Searching among crystals that contain nitrogen for a given minimum direct gap

Using optB88-vdW in VASP, we calculate the minimum direct gap of 9 crystals that contain nitrogen one at a time until one reaches 0.395 eV, within 0.080 eV. What we know beforehand is the mean atomic mass of every candidate, listed here:

```
candidate  structure  mean atomic mass (u)
InBAsN          Amm2                 53.64
AlIn2N3       P6_3mc                 49.77
InBN2            R3m                 38.41
AlBAsN          Amm2                 31.68
AgNO2           Imm2                 38.47
BN             P-6m2                 12.41
YN         rock salt                 51.46
ScGaN2          R-3m                 35.67
ScInN2          R-3m                 46.95
```

Since earlier results for crystals that contain nitrogen show that a higher mean atomic mass mostly comes with a smaller minimum direct gap, we choose the next candidate with this in mind. For the first candidate, AgNO2, the calculation gives 1.577 eV. The result is too high, so we pick AlIn2N3, which has a higher mean atomic mass of 49.77 u. Its calculation gives 0.414 eV. This is the crystal we were looking for, so the search ends here after two runs.